Selection among crystals of space group P3m1 by mean nearest-neighbour distance

Which of the 11 crystals of space group P3m1 has a mean nearest-neighbour distance of 2.2465 Å, to within 0.0300 Å? Calculations with PBEsol in the unnamed code answer this, taking one candidate at a time.

The mean atomic mass of each candidate, known beforehand, is given in the table.

```
candidate	mean atomic mass (u)
Pb4TeSe2S	143
Si2Ge3C	48
LaLuO3	72
ScAlGa2N4	33
TiV3Al2C2	35
ZrTiMoN3	46
In6As5P	91
TiNbMo2N4	49
AlSb2As3	83
AlBN2	16
MgZn2Te3	90
```

For crystals of space group P3m1, earlier results indicate that the mean nearest-neighbour distance is mostly larger where the mean atomic mass is higher. The search uses this as a guide. The first run, on In6As5P, yields 2.6122 Å. The result exceeds the target. The next candidate has a lower mean atomic mass: TiNbMo2N4 (49 u), giving 2.1389 Å. The value is below the target, which calls for a higher mean atomic mass. LaLuO3, at 72 u, gives 2.2651 Å. This crystal is the one sought, and the search ends after three runs.